The aim is to find which of 9 crystals of space group P4/mbm has a formation energy of -0.60 eV/atom to within 0.08 eV/atom. Candidates are taken one at a time and calculated with MACE-MPA-0 in MACE.

From earlier calculations, the volume per atom of each candidate is already known. The values are listed below.

\begin{tabular}{lr}
\hline
candidate & volume per atom (Å³) \\
\hline
LiHg2Si2 & 19.901 \\
Zr2InNi2 & 17.485 \\
Sr2NbRuO6 & 13.158 \\
Zr3Ga2 & 20.177 \\
Zr2InAu2 & 21.087 \\
Sr2ZrTiO6 & 13.278 \\
Hf2AlNi2 & 16.157 \\
CsGeI3 & 43.740 \\
SrSnO3 & 13.717 \\
\hline
\end{tabular}

Earlier results suggest a useful rule for crystals of space group P4/mbm: those with a larger volume per atom mostly have a higher formation energy. The search followed this rule.

First we calculate Zr2InNi2 and obtain -0.51 eV/atom. Too high, so we move to a smaller volume per atom. The candidate Hf2AlNi2 has 16.157 Å³ and gives -0.58 eV/atom. That matches the target of -0.60 eV/atom, and the search stops after two runs.